Among 16 crystals that contain titanium, we seek a bulk modulus of 175 GPa, within 8 GPa. Each trial is one PET-OMat-S calculation in UPET. Start from formation energy, known for each candidate from earlier calculations.

\begin{tabular}{lr}
\hline
candidate & formation energy (eV/atom) \\
\hline
TiAlInP3 (P3m1) & -0.3857 \\
TiVSi (P4/nmm) & -0.4042 \\
TiMn6Al3As3 (P-6m2) & -0.3055 \\
Ti2NbMoC4 (R3m) & -0.5764 \\
Ti2Ni3PdSi2 (Pmm2) & -0.6012 \\
BaTi2Sb2S (P4/mmm) & -0.9332 \\
Ti2TaC2N (P-3m1) & -1.1359 \\
Ti4NiP (P4/mcc) & -0.6274 \\
ZrTi4V2N7 (R3m) & -1.5409 \\
Ti2NbAl8 (Cm) & -0.3496 \\
TiCrN2 (Imma) & -1.1037 \\
Ti4CN3 (P4/mmm) & -1.5754 \\
TiPdPt2Si4 (Pm) & -0.5676 \\
TiMo2N3 (P6\_3/mmc) & -0.8349 \\
TiAl2Ag (Heusler) & -0.0869 \\
Ti3Al2Mo3C4 (P3m1) & -0.5084 \\
\hline
\end{tabular}

Use the trend found earlier for crystals that contain titanium: a higher formation energy mostly means a lower bulk modulus.

1. Calculating TiVSi first yields a bulk modulus of 149 GPa.
2. The result is below the target, so we move to a lower formation energy and take Ti2NbMoC4, at −0.5764 eV/atom. Result: 280 GPa.
3. The result is above the target, so we move to a higher formation energy and take Ti3Al2Mo3C4, at −0.5084 eV/atom. Result: 179 GPa.

The search ends here: this crystal is the one sought, after three runs.